This section determines the share of Cd replaced by Hg at which the effective electron mass of Cd2PbTe2Se (Cm) reaches 0.239 mₑ, within 0.004 mₑ. The question is answered by calculations with r2SCAN in VASP 6.6.1. Calculations can be performed only at the following settings: 25, 50, 75 and 100 %.

At 50 %, the first run produces a value of 0.254 mₑ. The result lies above the target. Since one run alone does not show which way to go, a further calculation follows at 100 %. It yields 0.181 mₑ.

The target lies between the results at 50 % and 100 %. The next run is therefore made at 75 %, between these two settings, and gives 0.236 mₑ. This agrees with the target within the tolerance, so no further calculation is required.